**The shear strain between [110] and [001] required for a prescribed minimum direct gap in SnO2 (Pa-3)**

This search targets a minimum direct gap of 2.69 eV (within 0.01 eV) for SnO2 (Pa-3) by varying the shear strain between [110] and [001]. All runs use HSE06 in VASP. Only the settings 0, +1.12, +2.25 and +3.38 % could be computed, so the answer has to be chosen from among them.

The initial run at +3.38 % gives a value of 2.66 eV.
My first result, obtained at one limit of the settings, was below the target. With only one direction left to explore, I ran +1.12 % next and obtained 2.73 eV.
A straight line through the last two runs reaches the target at about +2.4 %. The nearest available setting is +2.25 %, which gives 2.69 eV.
This is close enough to 2.69 eV to meet the tolerance, and I stopped there.